Search among crystals that contain titanium for a given elastic constant C33

Target: an elastic constant C33 of 274 GPa, within 10 GPa, among 14 crystals that contain titanium. Each candidate is calculated separately with PET-OMat-S in UPET. Earlier calculations give the following values of the formation energy for the candidates.

| candidate | structure | formation energy (eV/atom) |
|---|---|---|
| Ti3Ta5C4 | P3m1 | −0.551 |
| TiAl2Co2 | I4/mmm | −0.334 |
| Ti4BS2N | P-3m1 | −1.345 |
| Ti2VCN2 | I4mm | −1.257 |
| Ti2AlMoC2 | P6_3mc | −0.667 |
| TiRu2W | P4/mmm | −0.270 |
| Hf4TiNbN6 | P3m1 | −1.663 |
| TiCrAlC | P-3m1 | −0.458 |
| Ti3NbN4 | R-3m | −1.572 |
| Ti2MoCN2 | I4mm | −1.019 |
| TiAgGe | I4/mmm | −0.252 |
| TiVMo2N4 | P-6m2 | −0.966 |
| TiTaCo3Ru3 | P4mm | −0.195 |
| Ti2SnP | P6_3/mmc | −0.819 |

The selection uses a trend seen in earlier results for crystals that contain titanium: a higher formation energy mostly comes with a lower elastic constant C33.

1. Run 1: Ti3Ta5C4, elastic constant C33 337 GPa.
2. The result is too high. TiAl2Co2, with a higher formation energy of −0.334 eV/atom, follows and gives 176 GPa.
3. A straight line through the previous two results gives a formation energy of about −0.466 eV/atom for the target. Next is TiCrAlC (−0.458 eV/atom), the nearest remaining, with 270 GPa.

With a deviation from 274 GPa inside the tolerance, this crystal is the one sought.